Goal: find the biaxial strain in the (010) plane at which the in-plane stress of SrAg4PbO4 (C2) equals 1.0 GPa to within 0.2 GPa. Method: PBE calculations in the unnamed code. Only the following settings can be used in a run: -3, -1.5, +1.5 and +3 %.

The first run, at −1.5 %, gives −1.0 GPa.

At this point the result is too low. It is known that more stretching needs more tensile stress. Applying this, the next setting is +1.5 %, and the run gives 1.0 GPa.

This lies within the tolerance around the target, and the search is complete after two runs.